# Screening of crystals that contain rhodium for a target formation energy

Among 11 crystals that contain rhodium, the one with a formation energy of -0.584 eV/atom, within 0.040 eV/atom, is sought. The formation energy is calculated for one candidate at a time with PBEsol in Quantum ESPRESSO 7.5. The candidates are listed below together with their mean nearest-neighbour distance, taken from earlier calculations.

| candidate | mean nearest-neighbour distance (Å) |
|---|---|
| Al8Co3Cu3Rh2 (Pmm2) | 2.4902 |
| MnRh2Sn (Heusler) | 2.6870 |
| AgPtRhBi (F-43m) | 2.8268 |
| NbCo2Rh (P4/mmm) | 2.5962 |
| AlAgPtRh (Pmmm) | 2.7001 |
| Li2InRhO4 (P-3m1) | 1.8545 |
| Ni2Cu2Rh (I4/mmm) | 2.4687 |
| Al3CoRh (P3m1) | 2.4523 |
| Al4CuRh (C2/m) | 2.6020 |
| Al4CuRh5 (P4/mmm) | 2.5381 |
| MnNiRhSn (F-43m) | 2.6434 |

The choice of the next candidate was guided by earlier results for crystals that contain rhodium, according to which the formation energy mostly rises with the mean nearest-neighbour distance.

For AlAgPtRh, the first candidate, the formation energy is calculated to be -0.402 eV/atom. Since the value is too high, the search moves to a smaller mean nearest-neighbour distance. For NbCo2Rh, with 2.5962 Å, -0.281 eV/atom is obtained. The result for NbCo2Rh moved away from the target, contrary to the rule of thumb, so the mean nearest-neighbour distance alone does not determine the outcome. The search is continued. A crystal with a smaller mean nearest-neighbour distance is required because the result lies above the target. Al3CoRh, with a mean nearest-neighbour distance of 2.4523 Å, is calculated next and gives -0.605 eV/atom. This crystal is thus the one sought, and no further candidates were calculated. In total, three runs were made.